The question here is which of 10 crystals of three elements has an elastic constant C11 of 242 GPa, within 10 GPa. The elastic constant C11 is calculated for one candidate at a time with MACE-MPA-0 in MACE. The table below lists the volume per atom of each candidate, as known from earlier calculations.

| candidate | structure | volume per atom (Å³) |
|---|---|---|
| MgTiO3 | R3c | 10.596 |
| SrPd4O8 | R-3m | 15.631 |
| NiPdSi4 | P4/mmm | 14.975 |
| TaPtGe | P4/nmm | 17.153 |
| NbBS4 | I4_1/amd | 17.760 |
| TaNbB2 | R-3m | 12.203 |
| NiCuIr2 | I4/mmm | 13.012 |
| FeNi6Pt | P4/mmm | 11.716 |
| GdScO3 | P-3m1 | 12.816 |
| Ti3SnC | Pm-3m | 14.995 |

Since, among crystals of three elements, the elastic constant C11 has mostly been lower where the volume per atom is larger, the workflow takes this into account when choosing the next candidate.

The search starts with TaNbB2, and the calculation gives 526 GPa.

Since the result lies above the target, a crystal with a larger volume per atom is taken next: TaPtGe, at 17.153 Å³, which gives 97 GPa.

Drawing a straight line through the two most recent results places the target near a volume per atom of 15.480 Å³. The nearest remaining crystal is SrPd4O8, at 15.631 Å³, which yields 119 GPa.

This is too low, so the next candidate should have a smaller volume per atom. The choice is GdScO3, whose volume per atom is 12.816 Å³, and it gives 238 GPa.

The result matches the target of 242 GPa within the tolerance, so the search stops with this crystal.